At which biaxial strain in the (100) plane does the minimum direct gap of TiSiO4 (P2) come to 4.007 eV, within 0.010 eV? We settle this by calculations with PBEsol in VASP. Calculations are available only at the following settings: -3, -1.5, 0, +1.5 and +3 %.

The first run, at +3 %, gives 3.858 eV. The opening run was placed at the edge of the range of settings. Its result fell short of the target, which leaves only the settings on one side to explore. Moving to +1.5 % gives 3.939 eV. A linear estimate from the last two points puts the target near +0.2 %, so we run at 0 %, the closest setting, and obtain 4.007 eV. The result lies within the tolerance of the target value, so no further runs are needed.

For reference, all of the runs discussed so far are collected in the following table in the order in which they were made.

```
strain (%)  minimum direct gap (eV)
3                             3.858
1.5                           3.939
0                             4.007
```